Searching among crystals of space group P4/mmm for a given mean nearest-neighbour distance

Which of 14 crystals of space group P4/mmm has a mean nearest-neighbour distance of 3.170 Å, within 0.040 Å? To find out, the mean nearest-neighbour distance is calculated with PBEsol in Quantum ESPRESSO for one candidate at a time.

The table below lists the mean atomic mass of each candidate, which is already known.

```json
[
  {"candidate": "Ba3ZrHf2O9", "mean atomic mass (u)": 66.9},
  {"candidate": "Sc2BN3", "mean atomic mass (u)": 23.8},
  {"candidate": "La2ScAlO6", "mean atomic mass (u)": 44.6},
  {"candidate": "Ti2CN", "mean atomic mass (u)": 30.4},
  {"candidate": "TiAl4Ag2Mo", "mean atomic mass (u)": 58.4},
  {"candidate": "GeSnS2", "mean atomic mass (u)": 63.9},
  {"candidate": "SrZr3O6", "mean atomic mass (u)": 45.7},
  {"candidate": "TlCu4S3", "mean atomic mass (u)": 69.3},
  {"candidate": "SrCaTe2", "mean atomic mass (u)": 95.7},
  {"candidate": "TlPbI2Cl", "mean atomic mass (u)": 140.2},
  {"candidate": "HfTiZnPd", "mean atomic mass (u)": 99.5},
  {"candidate": "Sr3Fe2CuO6", "mean atomic mass (u)": 44.5},
  {"candidate": "SrCaSn2O6", "mean atomic mass (u)": 46.1},
  {"candidate": "Zr2PC", "mean atomic mass (u)": 56.4}
]
```

Among crystals of space group P4/mmm, a higher mean atomic mass has mostly gone together with a larger mean nearest-neighbour distance in earlier results, and the search makes use of this.

We begin with Sr3Fe2CuO6, which gives 2.093 Å.

The result lies below the target. The next candidate therefore has a higher mean atomic mass, namely TlPbI2Cl at 140.2 u, and gives 3.167 Å.

Since this falls within the tolerance, the search is complete and this crystal is the answer.